# Crystals of space group P-4m2 that contain platinum with a chosen elastic constant C33

The aim is to find, among 13 crystals of space group P-4m2 that contain platinum, a crystal whose elastic constant C33 is 322 GPa, to within 3 GPa. Candidates are calculated one after the other using MACE-MPA-0 in MACE.

For each candidate, the mean nearest-neighbour distance is known from earlier calculations:

```
candidate   mean nearest-neighbour distance (Å)
FeNi3Pt4                                 2.6109
TiFeNi3Pt3                               2.6225
MnCo3Ni3Pt                               2.5257
Fe4Ni7Pt5                                2.6022
Co3Ni3CuPt                               2.5178
Fe3Co2Pt7                                2.6936
MnFeNi3Pt3                               2.6120
Fe3Co3PtW                                2.5633
Mn2Co3Pt3                                2.6215
Co3Ni3PtW                                2.5402
FeCo2Ni4Pt                               2.5136
Nb2Co3Pt3                                2.6933
FeCo3Pt4                                 2.6113
```

Earlier results for crystals of space group P-4m2 that contain platinum show that those with a larger mean nearest-neighbour distance mostly have a higher elastic constant C33, which helps guide the choice.

The search starts with FeNi3Pt4, which gives 316 GPa. That is below the target. Next comes TiFeNi3Pt3, with a larger mean nearest-neighbour distance of 2.6225 Å, and it gives 324 GPa. That matches 322 GPa within the tolerance, so this crystal is the one sought, found after two runs.